Screening crystals that contain sulfur for a given band gap

Target: a band gap of 1.585 eV, within 0.060 eV. Candidates: 12 crystals that contain sulfur. Method: PBE in GPAW, one candidate per run. All calculations start from structures relaxed earlier with r2SCAN. Candidates, with their mean atomic mass as already known:

```
candidate   structure  mean atomic mass (u)
ZnCd4Se2S3       Imm2                    77
Ge2TeS         P4/mmm                    76
Mg2Zn3HgS6       P3m1                    53
Zn3Hg3Te5S       P3m1                   122
Hg3SeS2            R3                   124
Rb2LiVS4         Fddd                    45
Ca2SO          P4/mmm                    32
CsCrS2           R-3m                    62
CdHgS2         Pmn2_1                    94
Zn3CdTe2S2       Cmm2                    78
Ga2HgS4          Aem2                    67
KScTeS           Pmm2                    61
```

Among crystals that contain sulfur, a higher mean atomic mass has mostly gone with a smaller band gap in earlier results. The search uses this as a guide. The calculation for Hg3SeS2 comes first and yields 0.000 eV. Too low. A crystal with a lower mean atomic mass is chosen, KScTeS (61 u), and gives 1.193 eV. Linear estimate from the last two results: a mean atomic mass of about 40 u. The closest remaining candidate is Rb2LiVS4, at 45 u. Result: 1.584 eV. With this result inside the tolerance, the crystal is identified and the search is complete after three runs.